This search looks for the biaxial strain in the (001) plane that gives NaNiO2 (C2/m) a volume per atom of 10.27 Å³. The tolerance is 0.02 Å³. Each run uses MACE-MPA-0 in MACE. Settings are fixed in advance. They are -1.5, -0.75, 0, +0.75 and +1.5 %, and runs are possible at these only.

A first calculation at +1.5 % gives 10.49 Å³.

So far the result is too high. Since stretching a crystal usually gives it more volume, the search moves to 0 %. That run gives 10.28 Å³.

The target is met. The search ends here, after two runs.